# Locating a target formation energy among crystals of four elements

The search covers 12 crystals of four elements, with a formation energy of -2.53 eV/atom, within 0.10 eV/atom, as the aim. One candidate at a time is calculated with LDA in SIESTA.

The table below lists the mean nearest-neighbour distance of every candidate, taken from earlier calculations.

```
candidate            mean nearest-neighbour distance (Å)
HfNbW2Mo2 (Imm2)                                   2.764
Ba2TaAsO6 (P4/mmm)                                 2.155
Ca2CuCl2O2 (I4/mmm)                                2.281
AuSbAsCl (P3m1)                                    2.714
Ti4Pb2O9F2 (C2/m)                                  1.973
Al2In4As3P3 (Cm)                                   2.483
RbNaPb2F6 (P4/mmm)                                 2.457
ZnCd2Hg2Se5 (Imm2)                                 2.571
Mg6Te3SeS2 (P-62m)                                 2.742
HfCu2SnO4 (Cm)                                     2.076
Li6BrClO2 (P4/mmm)                                 2.076
CsRb2TaO8 (I-42m)                                  1.854
```

Among crystals of four elements, a larger mean nearest-neighbour distance has mostly come with a higher formation energy in earlier results, which guides the selection.

The first candidate is Mg6Te3SeS2, with a formation energy of -1.12 eV/atom.

Since the result lies above the target, the next candidate should have a smaller mean nearest-neighbour distance. The choice is RbNaPb2F6 (2.457 Å), giving -2.53 eV/atom.

This is the crystal in question, and no further candidates need be examined.